# Among crystals of two elements, a crystal with the wanted density

Goal: find, among 15 crystals of two elements, a crystal whose density is 3.07 g/cm³ give or take 0.30 g/cm³. Method: PW91, code: VASP, one crystal per run.

The candidates and their known mean atomic mass are listed in the table below.

```
candidate    structure  mean atomic mass (u)
Sn3N4            I-43d                  58.9
Li3Zn            Fm-3m                  21.5
RuO2            rutile                  44.4
ZnS           wurtzite                  48.7
TaSi         CsCl type                 104.5
Ni3Ge       Cu3Au type                  62.2
GeSn              Pmma                  95.7
AgMo              R-3m                 101.9
ZrO2          P4_2/nmc                  41.1
FePd              R-3m                  81.1
TiAl              Pnma                  37.4
ZnPt            P4/mmm                 130.2
Li3Ag            Fm-3m                  32.2
MgAu2      cubic Laves                 139.4
GeSn         rock salt                  95.7
```

To pick candidates we lean on earlier results for crystals of two elements: those with a higher mean atomic mass mostly have a higher density.

Our first calculation is for Li3Zn: 2.17 g/cm³. To bring the value up we choose a higher mean atomic mass: Li3Ag has 32.2 u and gives 3.16 g/cm³. That is within the tolerance, so this is the crystal we were looking for.